## Finding the biaxial strain in the (001) plane that gives Fe5Co4Ni (P4/mmm) a chosen volume per atom

Our target is a volume per atom of 10.945 Å³ for Fe5Co4Ni (P4/mmm), with a tolerance of 0.006 Å³. The setting we vary is the biaxial strain in the (001) plane, and each run uses PBEsol in VASP. In this workflow the setting can take the values -1, -0.5, 0, +0.5 and +1 % and nothing in between.

The search begins with a run at 0 %, which gives 10.968 Å³. The current value is too high. Since stretching a crystal usually gives it more volume, the next setting has to lie on the side that corrects this, which is -1 %. It gives 10.926 Å³. Drawing a straight line through the last two results, we expect the target near -0.55 %. We run the closest available setting, -0.5 %, and get 10.945 Å³. With that, the target is reached within the tolerance and the workflow stops.